The thickness of a film with (100) faces at which the surface energy of TiNiSi (P4/nmm) reaches 2.322 J/m², within 0.003 J/m², was sought by calculations at the MACE-MPA-0 level with MACE. Runs are available at 3.6, 5.4, 7.2 and 9 Å only.

A first calculation was made at 9 Å, yielding 2.347 J/m². A value above the target was obtained in the first run, which used a setting at one end of the range. The search is therefore continued on the one remaining side, with 5.4 Å. The result is 2.320 J/m². The tolerance is met, and the search is concluded with two runs in total.